## Finding a crystal with a chosen bulk modulus among crystals that contain aluminium

For a set of 10 crystals that contain aluminium, the task is to find one with a bulk modulus of 90 GPa, within 5 GPa. Candidates are calculated one by one with PW91 in SIESTA.

Earlier calculations provide the formation energy of each candidate, as listed below.

```
candidate   structure  formation energy (eV/atom)
AlGaAg2Te4        I-4                     -0.2954
YAlIn2N4         Cmmm                     -0.7137
AlInSbAs         P3m1                     -0.2592
AlInO3            R3m                     -2.2889
AlIn3BiAs3       Amm2                     -0.1820
Al3As2N         I-4m2                     -0.5869
AlIn2SbP2       I-4m2                     -0.2633
AlInO3           R-3c                     -2.2687
Al2NiRu        P4/mmm                     -0.7100
AlInBi2          Amm2                      0.0909
```

The next candidate was chosen using a trend from earlier results for crystals that contain aluminium: a higher formation energy mostly goes with a lower bulk modulus.

1. We start with AlIn2SbP2, which gives a bulk modulus of 56 GPa.
2. Because this is too low, we move to a lower formation energy and calculate Al2NiRu, whose formation energy is -0.7100 eV/atom. This gives 184 GPa.
3. The last two results give a linear estimate of about -0.3820 eV/atom for the formation energy. Among the candidates left, AlGaAg2Te4 is closest with -0.2954 eV/atom, and its result is 46 GPa.
4. From a straight line through the last two results, the target should lie at a formation energy of about -0.4276 eV/atom. Al3As2N, at -0.5869 eV/atom, is the nearest of those left and gives 87 GPa.

The result matches the target of 90 GPa within the tolerance, so this crystal is the one sought.